Using PBEsol in the unnamed plane-wave code, we will calculate the maximum atomic spin moment of 10 films with (010) faces one by one until we find one at 2.0 μB, allowing a deviation of 0.1 μB. Earlier calculations give the density of states near the Fermi level of each candidate, listed in the table below.

```
candidate          crystal structure                    film  DOS within 0.2 eV of the Fermi level (states/eV per atom)
Fe3CoNiPd(010)                  Amm2                   5.5 Å                                                        1.1
FeNiB(010)                      Ima2                   7.5 Å                                                        0.8
Mn2Fe3Co5Ni5(010)                  –  9 Å, Mn at the surface                                                        1.2
Al5FeCu4(010)                   C2/m                   4.0 Å                                                        0.6
Hf2V2SO7(010)                      –  13 Å, S at the surface                                                        0.5
RbCuBr3(010)                    Pbcn                  12.2 Å                                                        0.4
Fe3NiSi2(010)                   Amm2                   5.8 Å                                                        0.7
Co2Pd4Si3(010)                  Amm2                  15.5 Å                                                        0.6
Fe3NiPdPt(010)                  Amm2                   3.7 Å                                                        0.9
CrCo2Pd3O6(010)                 C2/m                   8.5 Å                                                        0.6
```

Earlier results for films with (010) faces show that those with a higher density of states near the Fermi level mostly have a larger maximum atomic spin moment. We can use this to guide the choice. To start, we calculate Al5FeCu4(010) and obtain 1.8 μB. Because the result is too low, we choose Fe3NiSi2(010), whose density of states near the Fermi level of 0.7 states/eV per atom is higher. Its result is 2.1 μB. With 2.1 μB, Fe3NiSi2(010) meets the target of 2.0 μB. The search took two runs.